For Ga2In3As2P3 (Cm), the share of In replaced by Al was varied to bring the mean nearest-neighbour distance to 2.48 Å, within 0.01 Å. Each run was a PBE calculation in the unnamed plane-wave code. Runs were possible only at the settings 0, 33.3, 66.7 and 100 %, so the calculations were limited to these values.

The first setting tried was 100 %, and the result was 2.40 Å.

With the first result too low at the outermost setting, only one direction was left to search. I then ran 33.3 %, and it gave 2.45 Å.

Since the last step moved toward the target without reaching it, the next run was made further on, at 0 %, and gave 2.48 Å.

As this was close enough to 2.48 Å, the search was finished.